Finding the biaxial strain in the (0001) plane that gives CaMg2As2 (P-3m1) a chosen minimum direct gap

Using GPAW with PBEsol+D3(BJ), we search for the biaxial strain in the (0001) plane at which CaMg2As2 (P-3m1) reaches a minimum direct gap of 1.68 eV, within 0.02 eV. The crystal structures were relaxed beforehand with PBEsol, a different method from the one used for these values. Calculations are available only at the following settings: -0.75, 0, +0.75 and +1.5 %.

The first run, at 0 %, gives 1.59 eV.

This is too low, and a single run does not show which way to go. So a second run is made at +0.75 %. It gives 1.49 eV.

From a straight line through the two most recent results, the target lies at about -0.67 %. So the next run is at -0.75 %, the nearest available setting. It gives 1.69 eV.

With this, the target of 1.68 eV is met within the tolerance, and the search is complete.